Which of the 12 crystals of space group Cm reaches a mean nearest-neighbour distance of 2.4561 Å, within 0.0200 Å? To answer this, optB88-vdW calculations in CP2K 2026.2 are run for one candidate at a time.

Known in advance, the mean atomic mass of the candidates is shown below.

```
candidate	mean atomic mass (u)
HfPt2TeSe3S2	110.8
ZrSiGeN4	35.4
ZrW3Si5	87.0
W3Te5Se	140.9
Si3Ge5	55.9
MoSnS4	57.1
HfPt2TeSe5	121.2
NbMoSe2S2	68.5
HfMoS4	67.1
TaW3Si5	97.0
Ga5SbAsPN2	60.4
HfWSe4	113.0
```

The choice draws on earlier results for crystals of space group Cm: those with a higher mean atomic mass mostly show a larger mean nearest-neighbour distance.

The search opens with TaW3Si5, which gives 2.5646 Å.

This is too high, so a crystal with a lower mean atomic mass is next: ZrW3Si5, with 87.0 u. It gives 2.5874 Å.

Contrary to expectation, the value for ZrW3Si5 is further from the target, showing that the mean atomic mass is not the only factor. The search continues from here. Since the result is above the target, the next candidate has a lower mean atomic mass. The choice is NbMoSe2S2 (68.5 u), which gives 2.4936 Å.

From a linear estimate through the last two results, the target lies near a mean atomic mass of 61.1 u. The closest remaining candidate is Ga5SbAsPN2, at 60.4 u, which gives 2.1702 Å.

Linear estimation from the last two results suggests a mean atomic mass of about 67.6 u. With 67.1 u, HfMoS4 is the nearest candidate left. It yields 2.4710 Å.

With this result, the crystal sought has been found.